Which of the crystals of three elements has the wanted Debye temperature

The question is which of 12 crystals of three elements has a Debye temperature of 659 K, within 20 K. I calculated the Debye temperature with MACE-MPA-0+D3(BJ) in MACE, one candidate at a time.

The table below lists the volume per atom of each candidate, as known from earlier calculations.

\begin{tabular}{lrr}
\hline
candidate & structure & volume per atom (Å³) \\
\hline
LiTaO3 & R3c & 10.6 \\
Al3InO6 & R3 & 9.5 \\
GaAlSb2 & P3m1 & 28.8 \\
Ca3SiS & Imma & 27.1 \\
YAlN2 & P3m1 & 14.1 \\
NbAsO4 & P-1 & 13.7 \\
Ba3Lu2O6 & I4/mmm & 18.0 \\
Li3NO4 & Pnma & 9.2 \\
AlGa5As6 & C222 & 22.8 \\
SrLi4N2 & I4\_1/amd & 13.2 \\
In3SbAs2 & Pm & 30.6 \\
AlIn3Bi4 & P3m1 & 36.3 \\
\hline
\end{tabular}

What helps here is that, in earlier results for crystals of three elements, a larger volume per atom has mostly come with a lower Debye temperature. So the volume per atom can guide which one to check. First up: AlIn3Bi4, with a Debye temperature of 119 K. That's below the target. Next is Li3NO4, whose volume per atom is smaller at 9.2 Å³, and it gives 646 K. This one meets the target of 659 K, so the search ends here after two runs.